The aim is to find which of 12 crystals of three elements has an effective hole mass of 4.26 mₑ, within 0.10 mₑ. The effective hole mass is calculated for one candidate at a time with PBE in GPAW. The calculations used crystal structures that had been relaxed beforehand with PBEsol. Earlier calculations provide the band gap of each candidate, as listed below.

| candidate | band gap (eV) |
|---|---|
| SiGeS4 (I-4) | 2.325 |
| Al3AsP2 (Cc) | 1.527 |
| Sn3PbF8 (Pm-3m) | 3.222 |
| Li4GeO4 (P-1) | 4.103 |
| ZnSiP2 (I-42d) | 1.283 |
| Si4PbC5 (I-4) | 1.934 |
| Ge3PbS4 (Cm) | 0.509 |
| Na2CrO4 (Cmcm) | 2.771 |
| MgPbSe2 (R-3m) | 0.708 |
| Al5As4P (Cm) | 1.432 |
| Ga2InP3 (Cm) | 1.178 |
| Li2SiN2 (I4/mmm) | 1.030 |

Among crystals of three elements, a larger band gap has mostly come with a larger effective hole mass in earlier results. The search used this to decide which candidate to try.

Starting with Na2CrO4, the calculated effective hole mass is 3.42 mₑ. The result is below the target, so we choose a crystal with a larger band gap, namely Sn3PbF8 (3.222 eV). It gives 2.97 mₑ. Contrary to the rule of thumb, the result for Sn3PbF8 is further from the target. This means the band gap is not all that counts, and another candidate is needed. Since the value is too low, the next candidate is Li4GeO4, with a larger band gap of 4.103 eV. Its result is 4.22 mₑ. This is within the tolerance, and the search ended after three runs with this crystal.